This search covers 12 crystals of space group I4/mmm. The goal is a maximum zone-centre phonon frequency without LO shift of 349.0 cm⁻¹ within 20.0 cm⁻¹, and we calculate candidates one at a time using PET-MAD-S 1.6 in UPET 0.3.1.

Below is the volume per atom of each candidate, as found in earlier calculations.

```
candidate	volume per atom (Å³)
TaNb7	18.234
TiMo2	15.974
K2CdCl2F2	26.055
Hf4NbN5	11.492
TiAl3	15.645
Ta2V3CN4	9.613
Ga2TeS2	20.067
SrAl4	22.190
Cu3Br4F2	22.488
BaCu2S2	19.011
Sn3Te2S	30.069
Na2Li3F5	9.955
```

For crystals of space group I4/mmm, earlier calculations suggest that the volume per atom and the maximum zone-centre phonon frequency without LO shift tend to move in opposite directions: a larger volume per atom mostly means a lower maximum zone-centre phonon frequency without LO shift. That guides which candidate to try. The search begins with TiMo2. Its maximum zone-centre phonon frequency without LO shift is 261.6 cm⁻¹. Too low a value calls for a smaller volume per atom. The candidate Hf4NbN5, with 11.492 Å³, is calculated next and gives 572.0 cm⁻¹. A linear estimate based on the last two results gives a volume per atom of roughly 14.712 Å³. Among those left, TiAl3 is closest at 15.645 Å³. Its result is 345.1 cm⁻¹. This is the crystal we were looking for, so the search stops here.